## Shear modulus across crystals of space group I4/mmm that contain molybdenum: searching for a target value

Out of 15 crystals of space group I4/mmm that contain molybdenum, the goal is one with a shear modulus of 51.78 GPa, within 3.00 GPa. Candidates are calculated one after another with PET-MAD-S 1.6 in UPET 0.3.1. The volume per atom of every candidate is available from previous calculations, listed below.

```
candidate   volume per atom (Å³)
Al4CuMo                   17.479
Ti2Al12WMo                15.102
NbMo2                     16.468
Hf2NbMo2C5                11.289
NbV2Mo2C5                 10.082
Pd3Mo                     14.832
Nb4WMo3                   16.910
Ti2MoCN2                   9.825
Ta2Mo5                    16.311
Al3Mo2                    15.382
Zr2NbMo2C5                11.547
MoSi2                     13.287
Nb7Mo                     17.894
Nb2Mo3                    16.636
TiMo2                     15.974
```

Looking at earlier results for crystals of space group I4/mmm that contain molybdenum, the ones with a larger volume per atom mostly show a lower shear modulus, so the volume per atom serves as a guide in the choice. The first candidate is Ti2MoCN2, and its shear modulus comes out at 117.86 GPa. That is too high, so the next candidate should have a larger volume per atom: Pd3Mo, with 14.832 Å³. It gives 77.35 GPa. We are above the target, so I chose NbMo2, which has a larger volume per atom (16.468 Å³). The calculation gives 77.82 GPa. The result for NbMo2 moved away from the target. The volume per atom is a guide here, not the whole story. To bring the value down, the next candidate needs a larger volume per atom. That is Nb7Mo, with 17.894 Å³, which gives 20.15 GPa. Drawing a straight line through the last two points, the target sits near a volume per atom of 17.112 Å³. The closest remaining crystal is Nb4WMo3, at 16.910 Å³, which gives 59.43 GPa. Fitting a straight line to the last two results gives a volume per atom of about 17.102 Å³. The remaining candidate closest to that is Al4CuMo (17.479 Å³), and it comes out at 53.39 GPa. So this crystal is the one, found after six runs.